Our question: at what strain along [11-20] under uniaxial stress does the bulk modulus of SiC (P-6m2) reach 96.82 GPa, within 0.40 GPa? We answer it with rev-vdW-DF2 calculations in Quantum ESPRESSO 7.5. Our choice is limited to -3, -2, -1 and 0 %. Any other setting is outside what we can compute.

The first run is at 0 %. It gives 94.15 GPa.

We started at the extreme setting. The value was too low. So we can only move in one direction, and −1 % comes next. It gives 97.01 GPa.

That is within the tolerance, so the search ends.

An interpolation between runs puts exactly 96.82 GPa at roughly −0.93 %.